The density of ZrTiO4 (P2_12_12) as a function of biaxial strain in the (010) plane

Calculations with PBE in VASP 6.6.1 were used to determine the biaxial strain in the (010) plane for which ZrTiO4 (P2_12_12) reaches a density of 4.863 g/cm³, within 0.004 g/cm³. The available runs are restricted to -1.5, -1, -0.5 and 0 %, and intermediate settings were not computed.

At 0 %, the starting point, the result is 4.835 g/cm³. Given that stretching a crystal usually lowers its density, a value that is too low points toward −1 %, and the run there gave 4.889 g/cm³. From a straight line through the two latest points, the target should lie at about −0.52 %. The closest setting, −0.5 %, gives 4.862 g/cm³. This is within the tolerance, which ends the search after three runs.

All of these runs are collected in the following table in the order in which they were carried out.

| strain (%) | density (g/cm³) |
|---|---|
| 0 | 4.835 |
| −1 | 4.889 |
| −0.5 | 4.862 |